## Search over the strain along [11-20] under uniaxial stress for a target uniaxial stress of Pb6Te5Se (P-3m1)

Calculations with PBEsol in VASP were used to establish the strain along [11-20] under uniaxial stress at which Pb6Te5Se (P-3m1) attained a uniaxial stress of −0.9 GPa, with a tolerance of 0.1 GPa. The grid of settings comprised -2, -1, +1 and +2 % only.

Starting at +2 %, we obtained 1.0 GPa.

Because more stretching needs more tensile stress, and the result up to that point was too high, +1 % was chosen next. It gave 0.5 GPa.

A straight line through the last two runs reached the target at about −1.8 %. The nearest available setting was −2 %, which gave −1.0 GPa.

This agreed with the target of −0.9 GPa within the tolerance, and no more runs were needed after three runs.